For ZrMoN2 (P-3m1), the strain along [1-100] under uniaxial stress is sought that gives a volume per atom of 10.623 Å³ to within 0.010 Å³. Each setting is evaluated with LDA in SIESTA. Because the runs were restricted to -2, -1, 0, +1 and +2 %, intermediate settings are not considered here.

The search begins at 0 %, where the result is 10.731 Å³. Given that stretching a crystal usually gives it more volume, and that the present value is too high, the setting −2 % follows. Its result is 10.620 Å³. In total two runs were needed, as this result falls within the tolerance. Between the runs, interpolation gives about −1.95 % as the setting for exactly 10.623 Å³.